**The band gap of AlIn2N3 (Cmc2_1) as a function of biaxial strain in the (100) plane**

For AlIn2N3 (Cmc2_1), we seek the biaxial strain in the (100) plane at which the band gap equals 0.639 eV within 0.020 eV, using PBEsol+D3 calculations in SIESTA 5.4.2. For reference, the available settings are 0, +0.75, +1.5 and +2.25 %, and no others.

We begin at 0 %, which gives 0.751 eV. A value above the target at the outermost setting leaves settings on one side only. The next, +0.75 %, yields 0.649 eV. The result meets the target within the tolerance, which ends the search after two runs.